## Candidates among crystals with the rock-salt structure for a specified isotopically pure lattice thermal conductivity at 300 K

Using PET-OMat-S in UPET 0.3.1, I calculate the isotopically pure lattice thermal conductivity at 300 K of one candidate at a time, looking among 9 crystals with the rock-salt structure for a value of 6.20 W/(m K) within 0.40 W/(m K).

The table below lists the transverse speed of sound of every candidate, taken from earlier calculations.

```
candidate,transverse speed of sound (km/s)
CaO,4.69
MgSe,3.20
CaTe,2.35
BaS,2.40
BaTe,1.80
SrTe,2.07
NaCl,2.65
MgS,4.42
GaN,4.29
```

Earlier results for crystals with the rock-salt structure show that those with a higher transverse speed of sound mostly have a higher isotopically pure lattice thermal conductivity at 300 K. I use this to guide the choice.

First, CaTe: 8.88 W/(m K).

That is too high, so I turn to a crystal with a lower transverse speed of sound: BaTe, at 1.80 km/s. It gives 6.40 W/(m K).

This crystal fits the requirement. Search complete.